We want a crystal with a density of 6.578 g/cm³, within 0.100 g/cm³, from a list of 13 crystals that contain oxygen. Method: LDA, program: SIESTA 5.4.2, one candidate per run. For guidance, the mean atomic mass of each candidate, already known:

| candidate | structure | mean atomic mass (u) |
|---|---|---|
| Ba3Y2O5F2 | I4/mmm | 58.98 |
| Sr2ZnMoO6 | Fm-3m | 43.26 |
| ZnSeO3 | Pnma | 38.47 |
| LiInO2 | I4_1/amd | 38.44 |
| Ag4SO | P-43m | 79.92 |
| MgZnSi2O6 | Cm | 24.18 |
| KNbO3 | cubic perovskite | 36.00 |
| SiN2O7 | P6_3/m | 16.81 |
| Ca2NbFeO6 | P4/mmm | 32.49 |
| Ca2CuO3 | Immm | 31.95 |
| AlInO3 | R-3c | 37.96 |
| CdSO4 | Cmcm | 34.74 |
| BaSrPb2O6 | P4mm | 73.53 |

In earlier results for crystals that contain oxygen, those with a higher mean atomic mass mostly showed a higher density. So we lean on the mean atomic mass when choosing. Ca2CuO3 goes first and gives 4.478 g/cm³. Below target. Next is Ba3Y2O5F2, with a higher mean atomic mass (58.98 u). Result: 5.673 g/cm³. The linear estimate points to a mean atomic mass of about 79.45 u. Closest among the rest is Ag4SO, with 79.92 u. Result: 6.525 g/cm³. This is the crystal we were looking for, found after three runs.